This page records a search for the pressure that brings the mean nearest-neighbour distance of LiNbO3 (R-3c) to 1.9729 Å (tolerance 0.0050 Å), using SevenNet-0+D3(BJ) in SevenNet 0.13.0. The only settings available for runs are 0, 4, 8 and 16 GPa.

I began with 16 GPa and got 1.8603 Å. The result so far is too low. Since pressure usually brings the atoms closer together, I moved to 8 GPa, which gives 1.9063 Å. The linear estimate from the last two points is about -3.6 GPa. I ran the closest available setting, 0 GPa, and got 1.9699 Å. That is within the tolerance, so the search ends here.